# Adjustment of pressure to reach a target basal-plane lattice thermal conductivity at 300 K in KLiTe (P4/nmm)

For KLiTe (P4/nmm), the pressure is sought at which the basal-plane lattice thermal conductivity at 300 K equals 3.81 W/(m K) within a tolerance of 0.20 W/(m K). The basal-plane lattice thermal conductivity at 300 K is calculated with PBEsol using Quantum ESPRESSO. Calculations are available only at 0, 1, 2 and 4 GPa.

Initially, a run is made at 0 GPa. It returns 2.73 W/(m K). A value that is too low at the very edge of the range leaves only one direction open. Accordingly, 1 GPa is tried next, with a result of 3.68 W/(m K). This lies within the tolerance, and no further runs are required.